Finding a wanted maximum zone-centre phonon frequency without LO shift among crystals of space group P-3m1

This search asks which of 13 crystals of space group P-3m1 reaches a maximum zone-centre phonon frequency without LO shift of 195.58 cm⁻¹, within 20.00 cm⁻¹. The maximum zone-centre phonon frequency without LO shift is computed for a single candidate at each step, with PBEsol in the unnamed plane-wave code.

From earlier calculations we already know the bulk modulus of each candidate:

```
candidate   bulk modulus (GPa)
Ba3SeS2                  44.30
TiAlMoC                 173.26
CuPdSn2                 106.23
HfTi2N3                 284.52
ZnNiSn2                  87.56
Hg2SnS3                  74.87
Nb4Si2CN                222.72
Hf2TaC2N                288.04
HfTi2C3                 257.39
SrAl2Ga2                 48.08
Cs5RbI6                  10.18
Ba3TiSn2O9              160.87
Nb3Mo3C2N4              337.15
```

For crystals of space group P-3m1, earlier results suggest a simple guide: a higher bulk modulus usually comes with a higher maximum zone-centre phonon frequency without LO shift.

1. The first candidate is CuPdSn2, with a maximum zone-centre phonon frequency without LO shift of 222.98 cm⁻¹.
2. Too high. We move to ZnNiSn2, whose bulk modulus is lower at 87.56 GPa, and get 235.56 cm⁻¹.
3. The rule of thumb does not hold for ZnNiSn2, whose result moved away from the target. Other factors besides the bulk modulus matter, so we carry on. Since the result is above the target, we pick a crystal with a lower bulk modulus, namely Hg2SnS3 (74.87 GPa). It gives 206.74 cm⁻¹.

That is a hit: Hg2SnS3 gives 206.74 cm⁻¹, close enough to 195.58 cm⁻¹, found after three runs.